### Locating the wanted mean nearest-neighbour distance among crystals of space group C2/m that contain copper

Goal: a mean nearest-neighbour distance of 2.4774 Å, within 0.0200 Å, among 9 crystals of space group C2/m that contain copper. One candidate per run, calculated with SevenNet-0 in SevenNet. The mean atomic mass of each candidate is already known:

```
candidate   mean atomic mass (u)
Li2Cu2TeO6                 33.14
CoCu4                      62.62
Li3Co2CuO6                 24.85
AlCu                       45.26
AlIn2Cu3O6                 45.27
CoCuAu2                   129.10
Cr2CuS4                    42.25
Sc2AlCu3O6                 33.63
Li2Cu3F6                   28.96
```

Within crystals of space group C2/m that contain copper, candidates with a higher mean atomic mass have mostly shown a larger mean nearest-neighbour distance in earlier results, which directs the selection.

Run 1: Li2Cu3F6, giving 1.8865 Å. This is too low, so the next candidate has a higher mean atomic mass: CoCu4, with 62.62 u. It gives 2.4918 Å. This crystal is the match, found after two runs.